Aim of this series: the biaxial strain in the (0001) plane giving WS2 (P6_3/mmc) a band gap of 0.717 eV within 0.007 eV, found from runs with LDA in Elk 10.4.9. Before these runs, the structures had been relaxed using PBE+D3(BJ). Settings available for the runs: -2.4, -1.2, 0, +1.2 and +2.4 %. Nothing in between could be run.

The series began at 0 %, with a result of 0.804 eV.

Too high. With only one point the direction was not known, so a second run followed at -1.2 %, giving 0.824 eV.

Since the last step had gone the wrong way, a run on the other side, at +1.2 %, was made next. It gave 0.794 eV.

The last step went the right way but not far enough, so the next run was at +2.4 %, further on. It gave 0.714 eV.

This result was close enough to the target of 0.717 eV, within the tolerance, and the search was finished.